Finding the biaxial strain in the (001) plane that gives Ba2TiSnO6 (Pmm2) a chosen minimum direct gap

What biaxial strain in the (001) plane brings the minimum direct gap of Ba2TiSnO6 (Pmm2) to 3.79 eV? We accept anything within 0.03 eV and find it with r2SCANh calculations in the unnamed plane-wave code. The crystal structures were relaxed beforehand with PBE, and these calculations start from those structures. The settings we can run are -1.5, -0.75, 0, +0.75 and +1.5 %, and those are the only ones available to us.

At 0 %, our first calculation comes out at 3.67 eV. That is too low, and from one run we can't tell which way to go. So we try -0.75 % as well, which gives 3.80 eV.

The answer is -0.75 %, with 3.80 eV. That makes two runs altogether. Interpolating between the runs, the value of exactly 3.79 eV would sit at about -0.692 %.